Biaxial strain in the (001) plane as a control parameter for the Fermi velocity of MgAg (CsCl type)

The question addressed here is the biaxial strain in the (001) plane needed for the Fermi velocity of MgAg (CsCl type) to reach 12.650 ×10⁵ m/s within 0.020 ×10⁵ m/s. It is answered by PBE+D3(BJ) calculations run in VASP 6.6.1. Calculations are available only at 0, +1.5, +3 and +4.5 %.

At 0 %, the starting point, the value is 12.765 ×10⁵ m/s. A value that is too high at the extreme setting of the range leaves only one direction open. The search continued with +1.5 % and obtained 12.692 ×10⁵ m/s. A straight line through the last two runs reaches the target at about +2.4 %. The nearest available setting is +3 %, which gives 12.648 ×10⁵ m/s. This meets the target 12.650 ×10⁵ m/s within the tolerance, and no further run is needed.